Which of 16 crystals that contain oxygen has a Young's modulus of 103 GPa, within 7 GPa? We calculate the Young's modulus one candidate at a time with MACE-MPA-0 in MACE 0.3.16.

Known values of the formation energy, from earlier calculations, are as follows:

| candidate | structure | formation energy (eV/atom) |
|---|---|---|
| MgZn5Al3GaO12 | Cm | -2.1967 |
| Au2GeO2 | C2/c | -0.4998 |
| BaNbO3 | cubic perovskite | -2.9136 |
| RbScHf2O6 | P4/mmm | -3.1690 |
| Na2Li2TaNb3O12 | R3 | -2.6572 |
| Ca3CdC4O12 | P-1 | -2.2070 |
| Rb3K3Ag2O2 | Pmmm | -0.6038 |
| Sr2TiPbO6 | Fm-3m | -2.5198 |
| GaInAg2O4 | P-6m2 | -1.2398 |
| ZrHfInTlO6 | Cm | -2.4473 |
| Mg2ZnCuO4 | Pm | -1.8716 |
| AlRuBi2O6 | R-3 | -1.6111 |
| CaRu2PbO6 | Imm2 | -1.4980 |
| Zr6CO | P312 | -0.9249 |
| Mg5Zn2O7 | C2/m | -2.4421 |
| Ba3ZrTi2O9 | P-3m1 | -3.2712 |

The choice is guided by earlier results for crystals that contain oxygen: where the formation energy is higher, the Young's modulus is mostly lower.

First, AlRuBi2O6: the result is 124 GPa. Too high. The next choice is GaInAg2O4, whose formation energy of -1.2398 eV/atom is higher, and its result is 100 GPa. This crystal falls within the tolerance and is therefore the match. The search took two runs.